Take 9 crystals of space group P-31m that contain oxygen. We look for a maximum zone-centre phonon frequency without LO shift of 698.28 cm⁻¹, with a tolerance of 4.00 cm⁻¹. We calculate one crystal after another with PET-OMAD-S in UPET 0.3.1. Earlier calculations already give the bulk modulus for each candidate. The table shows them.

| candidate | bulk modulus (GPa) |
|---|---|
| SrSb2O6 | 93 |
| Ta2PbO6 | 98 |
| BaW2O6 | 81 |
| PbAs2O6 | 117 |
| HgAs2O6 | 132 |
| PbSb2O6 | 97 |
| SrAs2O6 | 114 |
| CaTa2O6 | 109 |
| Nb2PbO6 | 94 |

Earlier results for crystals of space group P-31m that contain oxygen show a trend. Those with a higher bulk modulus mostly have a higher maximum zone-centre phonon frequency without LO shift. We use this to guide the choice. Take PbSb2O6 first. It gives 618.76 cm⁻¹. We fell short. So we pick HgAs2O6, which has a higher bulk modulus of 132 GPa. The result is 699.82 cm⁻¹. This is close enough to 698.28 cm⁻¹. So this crystal is the one we wanted.